Among 9 crystals that contain aluminium, the crystal with a Young's modulus of 154.74 GPa, within 4.00 GPa, was searched for by calculating candidates individually with SevenNet-l3i5 in SevenNet. The volume per atom of each candidate, as obtained in earlier calculations, appears in the table below.

\begin{tabular}{lrr}
\hline
candidate & structure & volume per atom (Å³) \\
\hline
Mg3Al2Si3N8 & Pm & 10.85 \\
Al4CdCuO8 & F-43m & 10.28 \\
Al3Ga2In2P7 & I-4m2 & 22.37 \\
Al8AsP7 & P3m1 & 21.14 \\
Li2TiAl & Heusler & 15.06 \\
AlTlSb2 & P-4m2 & 34.26 \\
Al4SbAs3 & Amm2 & 25.47 \\
TiAlRu2 & Heusler & 14.16 \\
Ta3Al3N8 & Pm & 13.59 \\
\hline
\end{tabular}

Earlier data for crystals that contain aluminium suggest that the volume per atom and the Young's modulus vary in opposite directions: where the volume per atom is larger, the Young's modulus is mostly lower. The choice of candidates followed this pattern.

We began with Al8AsP7, for which the Young's modulus was calculated to be 102.69 GPa. Since the value was too low, TiAlRu2 was calculated next, its volume per atom of 14.16 Å³ being smaller. The result was 132.43 GPa. The result lies below the target. The next candidate, Al4CdCuO8, has a smaller volume per atom (10.28 Å³) and gave 152.44 GPa. This crystal thus satisfies the target of 154.74 GPa and concludes the search.